For Ti (P6/mmm), we search for the pressure that gives an electron–phonon coupling constant of 0.42 within 0.01. The runs use r2SCAN in the unnamed plane-wave code. Calculations are available only at 0, 4, 8 and 12 GPa.

We start at 0 GPa. This gives 0.37. The search began at an end of the available settings. That result falls short of the target. The next candidate is 8 GPa, on the only side left. It yields 0.44. The last two runs suggest, by a straight line, about 5.7 GPa. The closest setting we can use is 4 GPa. It yields 0.42. This value is close enough to 0.42. The search is complete after three runs.